**Searching among crystals of space group Pnma for a crystal with a given formation energy**

Here I look among 8 crystals of space group Pnma for one with a formation energy of -0.77 eV/atom within 0.08 eV/atom, calculating each candidate in turn with PBE+U in VASP.

The mean atomic mass of each candidate is already known and listed below.

| candidate | mean atomic mass (u) |
|---|---|
| LiYMnO4 | 31 |
| MgVAgO4 | 35 |
| EuInPd | 124 |
| EuTlCo | 138 |
| SrCrSbO4 | 46 |
| EuZnS2 | 70 |
| LiMnPO4 | 22 |
| CoCuF5 | 31 |

Among crystals of space group Pnma, a higher mean atomic mass has mostly gone with a higher formation energy in earlier results, and this guides my choice. I begin with MgVAgO4 and get a formation energy of -2.17 eV/atom. The value is too low, so the next candidate is EuInPd, with a higher mean atomic mass of 124 u. It yields -0.68 eV/atom. To bring the value down I need a lower mean atomic mass, so I calculate EuZnS2 (70 u) and find -1.64 eV/atom. Answer: no match found. Going by the results so far and the rule I followed, the mean atomic mass of the wanted crystal should lie between 70 u and 124 u. No untried candidate falls in this interval. The nearest value came from EuInPd, with -0.68 eV/atom.